At which biaxial strain in the (001) plane does the strain normal to the plane of HfTiSiC (Pmn2_1) come to 0.672 %, within 0.100 %? We answered this with PET-OMAD-S calculations in UPET 0.3.1. Only -2.4, -1.2, +1.2 and +2.4 % are available as settings for the runs.

The run at +2.4 % gives -1.006 %.
The current result is too low. Because a crystal that is stretched in a plane usually gets thinner across it, the search moved to +1.2 %, which gave -0.556 %.
From a straight line through the last two results, the target lies at about -2.1 %. At -2.4 %, the closest setting, the value is 1.379 %.
A straight line through the last two runs reaches the target at about -1.1 %. The nearest available setting is -1.2 %, which gives 0.638 %.
This meets the target within the tolerance. The search required four runs.